Which of these 10 crystals that contain arsenic has an estimated Vickers hardness of 4.0 GPa, within 0.1 GPa? We calculate the estimated Vickers hardness one candidate at a time, using PET-OMAD-S in UPET 0.3.1. From earlier calculations, the formation energy of every candidate is known. It is listed below.

```
candidate            formation energy (eV/atom)
AlGa2In2SbAs4 (Cm)                      -0.2360
In6SbAsP4 (C222)                        -0.1591
Ga5Sb2As2P (R3m)                        -0.2104
In5Sb4As (R3m)                          -0.0860
Al5GaIn6As2P10 (P1)                     -0.3466
In3SbAs2 (I-4m2)                        -0.1427
Ga2In4As3N3 (P3m1)                       0.0316
GaIn3As3N (Pmm2)                        -0.0658
AlGaInAs3 (P3m1)                        -0.2870
Al8AsP7 (R3m)                           -0.5489
```

For crystals that contain arsenic, earlier results show a trend: those with a higher formation energy mostly have a lower estimated Vickers hardness. The search uses this.

The first run is on In5Sb4As. It gives 3.1 GPa.

Below target. Next candidate: Ga5Sb2As2P, whose formation energy is lower at -0.2104 eV/atom. Result: 5.0 GPa.

Linear estimate from the last two results: formation energy near -0.1449 eV/atom. Closest remaining candidate: In3SbAs2, at -0.1427 eV/atom. Result: 3.3 GPa.

A straight line through the last two results puts the target at a formation energy of about -0.1706 eV/atom. Of those left, In6SbAsP4 comes nearest (-0.1591 eV/atom). It gives 4.0 GPa.

This is the crystal in question, and the search is done.